The question here is at which pressure the mean nearest-neighbour distance of K3Sb (P6_3/mmc) reaches 3.3185 Å, within 0.0100 Å. We answer it with vdW-DF-cx calculations in SIESTA. The available settings are limited to 0, 1.5, 3 and 4.5 GPa.

We start at 0 GPa and get 3.5162 Å.

Our current value is too high, and pressure usually brings the atoms closer together. The search therefore moves to 1.5 GPa, which gives 3.4139 Å.

A straight line through the last two runs reaches the target at about 2.9 GPa. The nearest setting available is 3 GPa, which gives 3.3210 Å.

That is within the tolerance, so the search ends here.